Which of 15 crystals of two elements has a band gap of 3.6 eV, within 0.2 eV? The band gap is calculated with mBJ in VASP, one candidate at a time. The calculations used structures previously relaxed with r2SCAN.

Candidates and their mean atomic masses, known in advance:

| candidate | structure | mean atomic mass (u) |
|---|---|---|
| GaN | wurtzite | 42 |
| GeO2 | rutile | 35 |
| Mg3Bi2 | P-3m1 | 98 |
| InP | zinc blende | 73 |
| PbTe | NiAs type | 167 |
| InO | I4/mmm | 65 |
| HfO2 | P2_1/c | 70 |
| PbO2 | Pa-3 | 80 |
| ZrO2 | I4_1/amd | 41 |
| CdS | P6_3mc | 72 |
| Mg2Pb | antifluorite | 85 |
| SnO2 | P6_222 | 50 |
| BaSe3 | P-42_1m | 94 |
| InSb | zinc blende | 118 |
| SiGe2 | Imma | 58 |

The selection was guided by earlier results for crystals of two elements, according to which those with a higher mean atomic mass mostly have a smaller band gap. First run, Mg2Pb: band gap 0.2 eV. Below target, hence a candidate with a lower mean atomic mass: GeO2 (mean atomic mass 35 u) gives 3.7 eV. This crystal is the one sought, and the search ends here.